This memo tracks a search: for TiRuPb2O6 (Pmm2), what biaxial strain in the (001) plane brings the density to 8.404 g/cm³ within 0.010 g/cm³? Each run uses MACE-MPA-0 in MACE 0.3.16. The settings available for runs are -1.6, -0.8, 0, +0.8 and +1.6 %, and only those.

The first run, at 0 %, gives 8.534 g/cm³. So far the result is too high. We know that stretching a crystal usually lowers its density, so that points to +1.6 % as the next setting. It gives 8.402 g/cm³. Good enough: it is inside the tolerance band around 8.404 g/cm³, so no further runs are needed.